Which of 12 crystals of four elements has a volume per atom of 31.67 Å³, within 0.80 Å³? The volume per atom is calculated with PBE+D3(BJ) in CP2K, one candidate at a time.

Known values of the mean atomic mass for the candidates are as follows.

| candidate | mean atomic mass (u) |
|---|---|
| GaHgSeS (P3m1) | 95.34 |
| Sn2NClF4 (Pmmm) | 45.36 |
| Al4GaInN6 (Cm) | 31.38 |
| In4Sb2AsP (P-42m) | 101.09 |
| AlGa3C2O2 (Pm) | 36.52 |
| Ga6BSb4As3 (R3m) | 81.50 |
| AlGa2In2P5 (R3m) | 55.09 |
| InGaZnO4 (R3m) | 44.85 |
| CdHgPCl (Pmm2) | 94.86 |
| CuAgAs2Se2 (Pmn2_1) | 79.87 |
| CsK2TeH (P4/mmm) | 67.94 |
| LuAgSeS (I4_1md) | 98.47 |

Among crystals of four elements, a higher mean atomic mass has in earlier results mostly gone with a larger volume per atom. The search makes use of this.

First, LuAgSeS is calculated, giving 21.78 Å³.

The result falls short of the target, so the search turns to a higher mean atomic mass. With In4Sb2AsP, whose mean atomic mass is 101.09 u, the value is 31.19 Å³.

The calculation for In4Sb2AsP gives 31.19 Å³, which meets the target after two runs.